### Strain along [0001] under uniaxial stress as a control on the volume per atom of AlBP2 (R3m)

We ask at which strain along [0001] under uniaxial stress the volume per atom of AlBP2 (R3m) reaches 15.963 Å³, within 0.020 Å³, and answer with PET-MAD-S 1.6 calculations in UPET 0.3.1. Runs are available at -0.8, 0, +0.8 and +1.6 % and at no other setting.

We start at +1.6 % and obtain 16.087 Å³.
With the value too high, the study turns to the side that the physics favours, because stretching a crystal usually gives it more volume. It runs 0 % and obtains 15.925 Å³.
Since the results at 0 % and +1.6 % bracket the target, the next run uses +0.8 %, which lies between them, and yields 16.009 Å³.
The search ends without a suitable setting. The target of 15.963 Å³ lies between the results for 0 % and +0.8 %, which are neighbours, but neither falls within the tolerance. The closest is 0 %, with 15.925 Å³, and a straight line between the two results reaches the target at about +0.36 %.